# Biaxial strain in the (001) plane as a control on the mean nearest-neighbour distance of Rh (fcc)

The task was to find the biaxial strain in the (001) plane that brought the mean nearest-neighbour distance of Rh (fcc) to 2.6120 Å, within 0.0040 Å. Calculations were done with AM05 in VASP. Only the settings -3, -2, -1 and 0 % were accessible to the calculations.

The search began at -1 %, with a result of 2.6367 Å. So far the value had been too high. As stretching a crystal usually moves its atoms apart, the search continued at -3 %, where the result was 2.5834 Å. Following a straight line through the previous two runs to about -1.9 %, we ran at the nearest setting, -2 %, and obtained 2.6101 Å. It was within the tolerance, so the search stopped there.